**Finding the biaxial strain in the (100) plane that gives Co7W (Pmm2) the desired volume per atom**

Calculations with PET-OMat-S in UPET 0.3.1 were used to determine at which biaxial strain in the (100) plane the volume per atom of Co7W (Pmm2) comes to 11.570 Å³, within 0.010 Å³. Runs are available at 0, +0.5, +1 and +1.5 % and at no other settings, which means the setting in question can only be one of these.

At 0 %, the first value obtained is 11.422 Å³. It is known that stretching a crystal usually gives it more volume. With the current value too low, this pointed the search toward +1 %, and the run there gave 11.565 Å³. This lies within the tolerance, so the search ends here after two runs.